# Which of the crystals that contain germanium has the isotopically pure lattice thermal conductivity at 300 K we need

My goal was to find, among 11 crystals that contain germanium, one whose isotopically pure lattice thermal conductivity at 300 K comes to 38.04 W/(m K) within 2.00 W/(m K). I ran PBEsol calculations in the unnamed code for one candidate at a time.

Earlier calculations give the Debye temperature for each candidate, as follows:

\begin{tabular}{lr}
\hline
candidate & elastic Debye temperature (K) \\
\hline
ZrHfGe2O8 (I-4) & 549.3 \\
Si7Ge (P-43m) & 565.2 \\
Si11Ge (P3m1) & 584.2 \\
Ge11Pb3 (R3m) & 233.9 \\
Si3Ge11 (R3m) & 390.6 \\
Mg3ZnGe2O8 (R-3m) & 667.2 \\
GeSn3O8 (C2/m) & 557.0 \\
ZnCu2GeSe4 (I-4) & 274.5 \\
ZnCu2GeTe4 (I-42m) & 222.1 \\
GeO2 (Pbcn) & 727.8 \\
SiGe5N8 (R-3m) & 830.5 \\
\hline
\end{tabular}

Earlier results for crystals that contain germanium show that those with a higher Debye temperature mostly have a higher isotopically pure lattice thermal conductivity at 300 K, so I used that to guide my choice. For Si7Ge, my first calculation, I got 60.21 W/(m K). Too high. Next I took Si3Ge11, whose Debye temperature is lower (390.6 K), and got 38.08 W/(m K). So this one fits, and I did not need to look further.